## The thickness of a hydrogen-capped film with (11-20) faces that gives Si3Ge (R3m) a chosen band gap

The target is a band gap of 2.1 eV for Si3Ge (R3m), within 0.1 eV. The setting to vary is thickness of a hydrogen-capped film with (11-20) faces. Each run uses HSE06@PBE in GPAW 26.7.0. The structures came from an earlier relaxation. That relaxation used PBEsol. The settings at which a calculation may be performed are restricted to 5.8, 7.8, 9.7 and 11.6 Å.

Start at 9.7 Å. The result is 1.6 eV.

This is too low. One run does not show which way to go. So the second run is at 5.8 Å. It gives 2.1 eV. The target is met within the tolerance. That ends the search after two runs.